The 10 candidates are crystals that contain carbon, and the aim is a formation energy of -1.09 eV/atom within 0.04 eV/atom. Calculations use PET-OMAD-S in UPET, one candidate per run. The candidates and their volume per atom, taken from earlier calculations:

```json
[
  {"candidate": "Ge3Sn5C2", "structure": "I-4m2", "volume per atom (Å³)": 22.764},
  {"candidate": "HfTa2C3", "structure": "P2/m", "volume per atom (Å³)": 11.301},
  {"candidate": "Ba2Ag2SeC", "structure": "P-6m2", "volume per atom (Å³)": 24.281},
  {"candidate": "Ta3NbC2N2", "structure": "I4/mmm", "volume per atom (Å³)": 10.705},
  {"candidate": "ZrVCN", "structure": "R3m", "volume per atom (Å³)": 10.354},
  {"candidate": "Ta2Nb3VC6", "structure": "C2/m", "volume per atom (Å³)": 10.678},
  {"candidate": "HfTa4C5", "structure": "R-3m", "volume per atom (Å³)": 11.160},
  {"candidate": "ZrTa2MoC2", "structure": "P3m1", "volume per atom (Å³)": 13.851},
  {"candidate": "TaNb3C4", "structure": "P-6m2", "volume per atom (Å³)": 12.933},
  {"candidate": "Si7PbC8", "structure": "F-43m", "volume per atom (Å³)": 11.207}
]
```

Among crystals that contain carbon, a larger volume per atom has mostly gone with a higher formation energy in earlier results. The choice is guided by this.

A first calculation, for TaNb3C4, gives -0.43 eV/atom. The result is too high, so a crystal with a smaller volume per atom is taken next: ZrVCN, with 10.354 Å³. It gives -1.10 eV/atom. This crystal matches the target, so the search is stopped. Total: two runs.